For CoNiRuSi6 (I4mm), the aim is a volume per atom of 13.21 Å³ within 0.02 Å³. The pressure is varied, and each setting is calculated with PBEsol in GPAW. The available settings for this search are 0, 1.5, 3, 4.5 and 6 GPa, so the answer has to be taken from these alone.

At 0 GPa, the starting point, the result is 13.44 Å³.
With the value too high, the choice of the next setting follows from the fact that pressure lowers the volume per atom. Accordingly, 1.5 GPa is tried next, and it yields 13.33 Å³.
A straight line through the last two runs reaches the target at about 3.1 GPa. The nearest available setting is 3 GPa, which gives 13.22 Å³.
Since this matches the target of 13.21 Å³ within the tolerance, no further runs are needed.